My aim in this section is to find the biaxial strain in the (010) plane at which HfWO5 (Pmn2_1) attains an effective electron mass of 0.737 mₑ, to within 0.007 mₑ. The calculations were done with RPBE, using SIESTA. The geometries come from an earlier relaxation with PBE. The available data are limited to the settings -2, -1, 0, +1 and +2 %.

The first run, at 0 %, gives 0.760 mₑ.

Being above the target, this result calls for a second run to establish the direction. At -1 % I obtain 0.806 mₑ.

Since the last change took the value further from the target, I went to the opposite side, to +1 %, where the result is 0.724 mₑ.

The closest I can get is +1 %, which gives 0.724 mₑ. The target of 0.737 mₑ lies between the results for 0 % and +1 %, neighbouring settings with no other available setting between them, and neither is within the tolerance. Joining the two results by a straight line, I find the target at about +0.6 %.

The table below lists all the runs described above, in the order in which I made them.

| strain (%) | electron mass (mₑ) |
|---|---|
| 0 | 0.760 |
| -1 | 0.806 |
| 1 | 0.724 |